At which pressure would the maximum zone-centre phonon frequency without LO shift of Ba2LaRuO6 (P-1) come to 715.29 cm⁻¹, within 6.00 cm⁻¹? We answered this with PET-OMat-S runs in UPET 0.3.1. Only the settings 0, 4, 8 and 16 GPa were accessible to the calculations.

A first run at 0 GPa gave 704.24 cm⁻¹.

With the first run at one end of the range and its value too low, the remaining settings all lay on one side. We ran 8 GPa next and obtained 754.39 cm⁻¹.

The results at 0 GPa and 8 GPa bracketed the target. A run at 4 GPa, between the two, gave 733.50 cm⁻¹.

The target of 715.29 cm⁻¹ fell between the results of two adjacent settings, 0 GPa and 4 GPa. Neither was within the tolerance, so the search found no setting. The closest result, 704.24 cm⁻¹, came from 0 GPa. A linear estimate placed the target near 1.5 GPa.